This search looked for a crystal among 16 crystals that contain nitrogen with a Young's modulus of 266.1 GPa, within 10.0 GPa. The Young's modulus was computed one candidate at a time, with PET-MAD-S 1.6 in UPET 0.3.1. The following table gives the formation energy of the candidates, which had been calculated earlier.

```
candidate           formation energy (eV/atom)
Zr3Hf4C3N4 (I4mm)                       -1.635
Zr4W3N7 (C2/m)                          -1.041
YScInN3 (Amm2)                          -1.324
Al2Ga4Sb2PN3 (Pm)                       -0.294
AlIn2AsN2 (Imm2)                        -0.387
Si3Ge2SnN8 (Pm)                         -0.592
Nb2W2CN (P4mm)                          -0.607
Y2ScInN4 (R-3m)                         -1.530
In2BN3 (Cmc2_1)                         -0.296
HfTi4CN4 (R3m)                          -1.808
CaSi6N8 (Imm2)                          -1.284
MgZn3Si2Sn2N8 (C2)                      -0.630
HfTi5N6 (P-6m2)                         -1.889
La2TiMoN4 (P-6m2)                       -1.167
ZrTaNbN3 (C2/m)                         -1.373
HfTa2NbN4 (Cmmm)                        -1.263
```

Among crystals that contain nitrogen, a higher formation energy had mostly come with a lower Young's modulus in earlier results, so this trend was followed when picking candidates.

1. The search began with YScInN3. Its Young's modulus came out as 159.6 GPa.
2. Because the result was too low, the search turned to a lower formation energy. HfTi5N6, with a formation energy of -1.889 eV/atom, gave 452.7 GPa.
3. A linear estimate based on the last two results gave a formation energy of about -1.529 eV/atom. The closest remaining candidate, Y2ScInN4 at -1.530 eV/atom, gave 260.7 GPa.

This matched the target of 266.1 GPa, and the search was stopped.